At which pressure does the volume per atom of BeSe (zinc blende) come to 15.7 Å³, within 0.1 Å³? We answer this with GFN1-xTB calculations in tblite. Only the settings 0, 5, 10 and 20 GPa are available for runs.

At 0 GPa, the first run gives 17.0 Å³. It is known that pressure lowers the volume per atom. With the value too high, the next setting is 5 GPa, and it gives 16.2 Å³.

A straight line through the last two runs reaches the target at about 8.1 GPa. The nearest available setting, 10 GPa, gives 15.5 Å³. The search ends without a match. Between the neighbouring settings 5 GPa and 10 GPa the result crosses 15.7 Å³, but neither falls within tolerance. 10 GPa comes closest, with 15.5 Å³, and a straight line between the two gives about 8.6 GPa.